## Finding the share of Ga replaced by Al that gives GaAs (wurtzite) a chosen lattice parameter c

Using PBE in GPAW 26.7.0, we determine the share of Ga replaced by Al at which GaAs (wurtzite) attains a lattice parameter c of 6.6594 Å, to within 0.0020 Å. We compute this quantity only at 0, 16.7, 66.7 and 83.3 %.

Starting at 66.7 %, we obtain a value of 6.6679 Å.

This is too high, and a single run does not show which way to go, so we add a second run at 0 %, which gives 6.6981 Å.

A straight line through the last two runs reaches the target at about 85 %. The nearest available setting, 83.3 %, gives 6.6594 Å.

This run satisfies the tolerance and completes the search.